Finding which of the 12 crystals that contain tellurium has a mean nearest-neighbour distance of 2.5615 Å, within 0.0300 Å, meant calculating the candidates one after the other, which I did with PBEsol in GPAW 26.7.0.

For every candidate the mean atomic mass was already available, as the table below shows.

<table>
<tr><th>candidate</th><th>structure</th><th>mean atomic mass (u)</th></tr>
<tr><td>NiTeSe</td><td>P3m1</td><td>88.4</td></tr>
<tr><td>Al2TeS2</td><td>I4_1md</td><td>49.1</td></tr>
<tr><td>MgTe2</td><td>R-3m</td><td>93.2</td></tr>
<tr><td>MnTe</td><td>I-4m2</td><td>91.3</td></tr>
<tr><td>TiWTe8</td><td>P422</td><td>125.3</td></tr>
<tr><td>Hf2Te2HF3</td><td>Fmmm</td><td>83.8</td></tr>
<tr><td>AuSbTe2</td><td>P3m1</td><td>143.5</td></tr>
<tr><td>MgCoTe2</td><td>P-4m2</td><td>84.6</td></tr>
<tr><td>MgMnTe2</td><td>P3m1</td><td>83.6</td></tr>
<tr><td>MoTeN3F3</td><td>Cm</td><td>40.3</td></tr>
<tr><td>GeSn2Te2Se</td><td>P3m1</td><td>107.4</td></tr>
<tr><td>Ba2TeSe</td><td>P4/nmm</td><td>120.3</td></tr>
</table>

Since earlier results for crystals that contain tellurium show that a higher mean atomic mass mostly comes with a larger mean nearest-neighbour distance, I let this guide the choice.

1. For Hf2Te2HF3, the first one I calculated, the result was 2.2007 Å.
2. This was too low, which called for a higher mean atomic mass. I chose GeSn2Te2Se at 107.4 u, and the result was 2.9374 Å.
3. On a straight line through the previous two points the target falls at a mean atomic mass of about 95.4 u. Taking the nearest candidate left, MgTe2 (93.2 u), gave 2.8283 Å.
4. To bring the value down, the next candidate needed a lower mean atomic mass, so I took MgCoTe2 (84.6 u), which gave 2.5443 Å.

That makes this crystal the one being looked for, and the search stops here.